## Screening crystals with the fcc structure for a given shear modulus

The task is to pick out, from 12 crystals with the fcc structure, a crystal whose shear modulus is 54 GPa within 4 GPa. Candidates are run one after another with SevenNet-l3i5 in SevenNet 0.13.0.

The candidates and their mean nearest-neighbour distances, known from earlier runs:

| candidate | mean nearest-neighbour distance (Å) |
|---|---|
| Ti | 2.905 |
| Tc | 2.746 |
| Rh | 2.721 |
| Ru | 2.704 |
| Cu | 2.555 |
| Sr | 4.263 |
| Ca | 3.910 |
| Ni | 2.484 |
| Mg | 3.192 |
| Ir | 2.741 |
| Re | 2.776 |
| Pd | 2.796 |

Earlier results for crystals with the fcc structure show that those with a larger mean nearest-neighbour distance mostly have a lower shear modulus. Used this to choose the next candidate.

For Ir, taken first, the calculated shear modulus is 123 GPa. Going to a larger mean nearest-neighbour distance because the value is too high: Ca, mean nearest-neighbour distance 3.910 Å, result 7 GPa. Going to a smaller mean nearest-neighbour distance because the value is too low: Mg, mean nearest-neighbour distance 3.192 Å, result 9 GPa. Since the last result is too low, tried Tc (a smaller mean nearest-neighbour distance, 2.746 Å) and got 54 GPa. Tc meets the target with 54 GPa, after four runs.